**Search among crystals that contain platinum for a given mean nearest-neighbour distance**

Calculations with EAM in LAMMPS 22 Jul 2025 were made for one candidate after another, to find among 11 crystals that contain platinum one with a mean nearest-neighbour distance of 2.8201 Å within 0.0100 Å. The mean atomic mass was already known for every candidate, as listed below.

```
candidate   structure  mean atomic mass (u)
AgPt            P-3m1                 151.5
CoNi2Pt          P4mm                  92.8
Fe4Ni2PdPt     P4/mmm                  80.3
Fe4NiPd2Pt       C2/m                  86.2
Pt3W           I4/mmm                 192.3
FePt3            Cmmm                 160.3
FeCo5NiPt        Immm                  75.5
Pd2Pt           P-3m1                 136.0
Fe7Pt           Im-3m                  73.2
Co3NiPt          P3m1                  86.1
FeCo6Pt        P4/mmm                  75.6
```

Earlier results for crystals that contain platinum had shown that those with a higher mean atomic mass mostly had a larger mean nearest-neighbour distance. This guided the choice of candidates.

First, Co3NiPt was calculated, giving 2.3724 Å. This was too low, so a crystal with a higher mean atomic mass came next: Pt3W, with 192.3 u. It gave 2.8212 Å. This was the crystal that had been looked for, and the search ended.